Our task is to find a crystal. It should have an effective electron mass of 0.40 mₑ, within 0.02 mₑ. The candidates are 9 crystals of space group P4/mmm that contain oxygen, and we calculate them one by one with PBE in Quantum ESPRESSO. For each candidate, the band gap has been calculated before. These values are collected below.

| candidate | band gap (eV) |
|---|---|
| KLaSn2O6 | 1.167 |
| ZrGe2SnO6 | 1.544 |
| La2LuAlO6 | 2.269 |
| BaSrSeO | 1.704 |
| Sr3HfTi2O9 | 1.769 |
| LiLaSn2O6 | 1.436 |
| BaPbO2 | 0.753 |
| CsLaHf2O6 | 3.343 |
| NaLaSn2O6 | 1.349 |

We can use earlier results for crystals of space group P4/mmm that contain oxygen. In these, a larger band gap usually comes with a larger effective electron mass. So the band gap helps us choose.

1. Our first choice is KLaSn2O6. For it we obtain 0.19 mₑ.
2. The result is below what we want. We turn to BaSrSeO, which has a larger band gap of 1.704 eV. Its calculation gives 0.39 mₑ.

This crystal fits. The search is over.